### The ionisation energy of films that contain cadmium and a search for a set value

Among 9 films that contain cadmium, we look for one with an ionisation energy of 1.8 eV, to within 0.1 eV. Candidates are calculated one after another with PBEsol in SIESTA 5.4.2. The geometries are those obtained by relaxing each crystal with r2SCAN.

The band gap of every candidate is already known from earlier calculations. The table lists these values.

| candidate | crystal structure | film | band gap (eV) |
|---|---|---|---|
| Zn2CdHg2Te5(010) | Imm2 | 6.7 Å | 1.361 |
| CdHgTeS(11-20) | R3m | 6.7 Å | 1.411 |
| Cd5SeS4(11-20) | R3m | 8.3 Å | 1.769 |
| Cd3TeSe2(110) | Cmc2_1 | 13.0 Å | 1.309 |
| Cd4Te2SeS(11-20) | R3m | 11.0 Å | 1.287 |
| CdBiS2Br(100) | C2/m | 13.3 Å | 0.824 |
| HgCdTe2(110) | Pmc2_1 | 4.0 Å | 1.574 |
| Cd5TeSe2S2(100) | I-4m2 | 4.3 Å | 1.744 |
| Cs4CdAsP(11-20) | R3m | 15.5 Å | 0.495 |

For films that contain cadmium, earlier results link band gap and ionisation energy: where the band gap is larger, the ionisation energy is mostly higher. This trend guides the choice.

The first candidate is Cd5SeS4(11-20), with an ionisation energy of 6.0 eV. The result is too high. With a smaller band gap of 0.824 eV, CdBiS2Br(100) is next and gives 5.0 eV. This is too high, so the next candidate has a smaller band gap: Cs4CdAsP(11-20), at 0.495 eV. It gives 1.8 eV. This crystal is the one sought, and the search ends.